The task here is to pick out, from 8 crystals that contain oxygen, one with a band gap of 1.9 eV to within 0.1 eV. The band gap is calculated one crystal after another, using PW91 in GPAW. These runs start from structures that PBEsol had already relaxed. Here is the known mean atomic mass for every candidate:

```
candidate           mean atomic mass (u)
SrTi2SnO6 (P4mm)                    39.8
Sr2ZrTiO6 (P4/mmm)                  41.0
TiO2 (I4_1/amd)                     26.6
ZrTiO4 (Cmmm)                       33.8
MgO (zinc blende)                   20.2
TaAlN2O (C2/m)                      50.4
MgZnCd2O4 (Amm2)                    47.3
In2O3 (R-3c)                        55.5
```

Among crystals that contain oxygen, a higher mean atomic mass has mostly gone with a smaller band gap in earlier results, so the search uses that as a guide.

Starting with TaAlN2O, the calculated band gap is 1.3 eV. That's too low, so next is a crystal with a lower mean atomic mass: Sr2ZrTiO6, at 41.0 u. It gives 1.9 eV. This result fits, so this crystal is the answer and the search ends.